Here's a search through 11 crystals that contain hafnium for a bulk modulus of 189 GPa (tolerance 5 GPa). Each bulk modulus is a PET-OMAD-S calculation in UPET 0.3.1, done one candidate at a time.

Earlier calculations give the following formation energy for the candidates:

```
candidate          formation energy (eV/atom)
HfNb2MoAs4 (Pmm2)                     −0.6971
Zr3HfN4 (P-3m1)                       −1.9316
HfMoSi (Fmmm)                         −0.5558
Zr2HfNbN4 (P-6m2)                     −1.7816
HfMoN (I-4m2)                         −0.9066
Zr2HfN3 (P-3m1)                       −1.9695
HfPtSi (Pnma)                         −1.1684
ZrHfIn2 (Pmc2_1)                      −0.1601
YHfN2 (R-3m)                          −1.9856
HfNb2C3 (C2/m)                        −0.7872
Hf2Ge2SeS (P4mm)                      −1.0884
```

Earlier results for crystals that contain hafnium show that a higher formation energy mostly goes with a lower bulk modulus, so that's a useful guide for picking the next candidate.

First up: Zr2HfNbN4, with a bulk modulus of 249 GPa.

That's above the target. Next is Hf2Ge2SeS, whose formation energy is higher at −1.0884 eV/atom, and it gives 122 GPa.

The value falls short, so the search moves to a lower formation energy. HfPtSi, with −1.1684 eV/atom, comes out at 187 GPa.

HfPtSi meets the target with 187 GPa, against 189 GPa, after three runs.